We search 10 crystals of the Cu3Au type for one with a transverse speed of sound of 2.537 km/s to within 0.040 km/s, running PBE calculations in GPAW one candidate at a time. Earlier work has given us the mean nearest-neighbour distance for all candidates, shown in the following table.

| candidate | mean nearest-neighbour distance (Å) |
|---|---|
| Mg3In | 3.1804 |
| PdPt3 | 2.8003 |
| Fe3Ge | 2.5789 |
| LaIn3 | 3.3825 |
| NaPb3 | 3.4933 |
| MnZn3 | 2.6940 |
| InCu3 | 2.7337 |
| Pd3Ir | 2.7680 |
| TiZn3 | 2.7704 |
| InAg3 | 2.9916 |

Earlier results for crystals of the Cu3Au type show that those with a larger mean nearest-neighbour distance mostly have a lower transverse speed of sound. We use this to guide the choice.

For InCu3, the first candidate, we obtain 2.005 km/s. With the result below the target, the next choice is Fe3Ge, which has a smaller mean nearest-neighbour distance of 2.5789 Å. Its result is 2.937 km/s. Drawing a straight line through the two latest results suggests a mean nearest-neighbour distance of about 2.6453 Å. The closest remaining candidate is MnZn3 (2.6940 Å), which gives 2.515 km/s. With this result within the tolerance, we have found our crystal after three runs in total.